Finding the isotropic strain at which WC (P-6m2) reaches a target energy above the undeformed crystal

To locate the isotropic strain at which WC (P-6m2) attains an energy above the undeformed crystal of 12 meV/atom within 3 meV/atom, we performed r2SCAN calculations in the unnamed plane-wave code at several settings. Only the settings +0.5, +1, +1.5, +2, +2.5 and +3 % are admissible in the runs, which means that the search proceeds over these values alone.

The first run, at +2 %, gives 44 meV/atom. As the current result is too high and the energy rises as the crystal is deformed further, the search continues on the side this indicates, with +1.5 %. That run gives 25 meV/atom. The last step went in the right direction but not far enough, so we continue further to +0.5 %, which gives 3 meV/atom. Since the results at +0.5 % and +1.5 % bracket the target, we continue at +1 %, which lies between them, and obtain 11 meV/atom. Since this falls inside the tolerance, the search ends, after four runs in total.

The runs described above are listed in the table below in the order in which they were carried out.

```
strain (%),energy above the undeformed crystal (meV/atom)
2,44
1.5,25
0.5,3
1,11
```